Searching among crystals of space group P4/mmm that contain gold for a given Fermi velocity

The task is to find, among 8 crystals of space group P4/mmm that contain gold, a crystal whose Fermi velocity is 2.9 ×10⁵ m/s, with a tolerance of 0.1 ×10⁵ m/s. Each candidate is calculated in turn using PBE in CP2K 2026.2.

As a guide, the table below shows the mean atomic mass of each candidate, known beforehand.

```
candidate  mean atomic mass (u)
LiAuSe                       94
AuPd                        152
Ga2FeAu                      98
Ni2AuSn                     108
FeNiAu2                     127
TaAu                        189
GaAuBi2                     171
Fe2CoAu                      92
```

Since earlier results for crystals of space group P4/mmm that contain gold show the Fermi velocity mostly to be higher when the mean atomic mass is higher, the candidates are chosen with this in mind. We start with Ga2FeAu. Its Fermi velocity is 3.7 ×10⁵ m/s. As the result lies above the target, the next choice is Fe2CoAu, with a lower mean atomic mass of 92 u. It gives 3.0 ×10⁵ m/s. The result fits the target, so this is the crystal in question. In all, two runs were made.